**Finding the pressure that gives SiGeSn2 (P-4m2) a target maximum zone-centre phonon frequency without LO shift**

I look for the pressure that gives SiGeSn2 (P-4m2) a maximum zone-centre phonon frequency without LO shift of 343 cm⁻¹, within 2 cm⁻¹. Method: PBEsol, run in VASP. I can only run the calculation at 0, 1.5, 3, 4.5 and 6 GPa.

Starting point 0 GPa. Result: 322 cm⁻¹.

I started at one end of the available settings and the value was too low. Every remaining setting lies on one side. With 1.5 GPa the value is 343 cm⁻¹.

This result is within the tolerance, so no further runs are needed.